The task is to pick from 15 films with (110) faces the one whose surface energy is 1.8 J/m², to within 0.1 J/m². Each candidate in turn is calculated with r2SCAN, using VASP 6.6.1.

Each candidate's mean nearest-neighbour distance, taken from earlier calculations:

```
candidate        crystal structure    film  mean nearest-neighbour distance (Å)
HfNbC2(110)                 P4/mmm   4.5 Å                                2.188
Ge2N2O(110)                 Cmc2_1   4.9 Å                                1.755
ZnTe(110)              zinc blende  17.5 Å                                2.619
NbAs2(110)                    C2/m   9.3 Å                                2.593
ReMoTe2S2(110)                Imm2  10.0 Å                                2.465
Cs2Te3(110)                 Cmc2_1   6.9 Å                                3.179
Ra(110)                        bcc  17.9 Å                                4.514
CaC2(110)                   I4/mmm   8.1 Å                                1.696
AgInTe2(110)                 I-42d   6.8 Å                                2.750
CdS(110)               zinc blende  12.4 Å                                2.503
TiTaRu2(110)                P4/mmm   6.5 Å                                2.643
ZrAu2(110)                  I4/mmm  10.0 Å                                2.883
Mg2C(110)             antifluorite   7.7 Å                                2.266
TiTaSi2Ge2(110)               F222   8.5 Å                                2.534
CsYHgSe3(110)                 Cmcm   4.1 Å                                2.755
```

In films with (110) faces, a larger mean nearest-neighbour distance tends to come with a lower surface energy. Earlier results show this, and it steers the next pick.

NbAs2(110) is tried first. Its surface energy is 1.4 J/m².

This lies below the target. We move to a smaller mean nearest-neighbour distance and pick HfNbC2(110) (2.188 Å). It gives 1.8 J/m².

HfNbC2(110) meets the target with 1.8 J/m², after two runs.